Selecting a crystal with a target formation energy from crystals of three elements

From 10 crystals of three elements, a crystal with a formation energy of −0.709 eV/atom, within 0.090 eV/atom, was sought. Each candidate was calculated individually with PBE in VASP 6.6.1. For all candidates, the mean atomic mass had been determined previously. The values are listed below.

| candidate | mean atomic mass (u) |
|---|---|
| GaTlAu (Imma) | 157.0 |
| HfAl3Ni12 (P4/mmm) | 60.2 |
| SmFe6Ge6 (Cmcm) | 70.9 |
| TmFeGe (Pmc2_1) | 99.1 |
| CsLiCl2 (P4/nmm) | 52.7 |
| VMn6Sn6 (P6/mmm) | 84.1 |
| SrSnO3 (P4/mbm) | 50.9 |
| KNiF3 (cubic perovskite) | 31.0 |
| Pd8SiGe3 (P-6m2) | 91.4 |
| Lu2Ni3Ge5 (Ibam) | 88.9 |

For crystals of three elements, previous results indicated that a higher mean atomic mass was mostly accompanied by a higher formation energy. This trend was used to choose the next candidate.

For SmFe6Ge6, the first crystal calculated, the result was −0.260 eV/atom.

The value was above the target. A crystal with a lower mean atomic mass, SrSnO3 at 50.9 u, was calculated next and yielded −2.205 eV/atom.

The straight line through the previous two results reached the target at a mean atomic mass of about 66.3 u. Among those left, HfAl3Ni12 was nearest, at 60.2 u, and its result was −0.456 eV/atom.

From the last two results, a straight line indicated a mean atomic mass of about 58.9 u. Of the crystals not yet calculated, CsLiCl2 (52.7 u) was closest and gave −1.927 eV/atom.

The search ended without a match. From the results obtained and the rule that guided the search, the mean atomic mass of the wanted crystal was expected to lie between 52.7 u and 60.2 u, but none of the untried candidates fell in that range. The closest result was that of HfAl3Ni12, at −0.456 eV/atom.